The aim is to establish the biaxial strain in the (001) plane for which the volume per atom of LaPd2As2 (I4/mmm) lies within 0.04 Å³ of 19.28 Å³. To this end, runs at several settings were made with PET-OMAD-S in UPET. Calculations can be performed only at the following settings: -2, -1, 0, +1 and +2 %.

A first calculation at 0 % yields 19.08 Å³. The next run uses +1 % and gives 19.30 Å³. This setting was chosen because the value so far was too low, and stretching a crystal usually gives it more volume.

The deviation from the target is within the tolerance, and the search ends here. An interpolation between the runs places the exact value of 19.28 Å³ at approximately +0.91 %.